The question is at which pressure the band gap of BaSrZrHfO6 (Pmmm) reaches 3.38 eV, within 0.01 eV, and PBEsol calculations in VASP 6.6.1 are used to find it. Only 0, 2.5, 5, 7.5 and 10 GPa are available as settings for the runs.

At 0 GPa, the first result is 3.34 eV. The first run used the setting at the very end of the range, and its result was too low, so the search continued with the settings on the only side left, beginning with 2.5 GPa. It gave 3.37 eV. That falls within the tolerance, so no further runs are needed.